# The biaxial strain in its plane that gives ReMoS4 (single layer) a chosen film height

The question here is at which biaxial strain in its plane the film height of ReMoS4 (single layer) reaches 3.38 Å, within 0.01 Å. It is answered with PBEsol calculations in GPAW. Calculations for this entry are available only at -3, -1.5, 0, +1.5 and +3 %.

At 0 %, the starting point, the calculation yields 3.30 Å.

This is too low, and since a single run does not show which way to go, a second one is made at -3 %, giving 3.38 Å.

With this the result falls inside the tolerance, so no further runs are needed.